The task is to identify which of 16 crystals that contain lutetium has a transverse speed of sound of 1.68 km/s, within 0.06 km/s. The transverse speed of sound is calculated with PET-OMat-S in UPET, one candidate at a time. Known values of the mean atomic mass are listed for each candidate in the table below.

```
candidate   structure  mean atomic mass (u)
LuScBiP          P2/m                 115.0
LuIn3C3      P6_3/mmc                  79.4
LuZnInNi        F-43m                 103.5
CsLuS2           R-3m                  93.0
LuAlNiRe        F-43m                 111.7
Lu2BiSb          R-3m                 170.2
Lu2NiSi3        P-6m2                  82.1
LuFeBi2O6          R3                  74.5
Lu3AsSe3          R3m                 119.5
LuFe4P12         Im-3                  45.3
LuY3Ni4Sb4      P-43m                  97.0
LuBO3            R-3c                  46.8
LuGaIn2O6       P-6m2                  57.0
Lu2Pd2Si       P4/mbm                 118.2
LuMnRh2       Heusler                 108.9
LuScGaAu        F-43m                 121.7
```

In earlier results for crystals that contain lutetium, the crystals with a higher mean atomic mass mostly have a lower transverse speed of sound. The search makes use of this.

The search begins with CsLuS2, which gives 2.17 km/s.

Since the result is too high, the search moves to a higher mean atomic mass. The candidate LuScBiP, whose mean atomic mass is 115.0 u, gives 1.70 km/s.

This result matches the target within the tolerance, so the crystal is the one being looked for. The search required two runs.